The target is a volume per atom of 22.19 Å³ ± 0.02 Å³ for CdZnS2 (P3m1). The required biaxial strain in the (0001) plane is found from PBEsol runs in VASP 6.6.1. The accessible settings are restricted to -0.5, 0, +0.5 and +1 %.

We begin at 0 % and obtain 21.92 Å³.
Because stretching a crystal usually gives it more volume, a value that is too low points to +1 %. It gives 22.20 Å³.
This satisfies the tolerance, and the search is complete after two runs.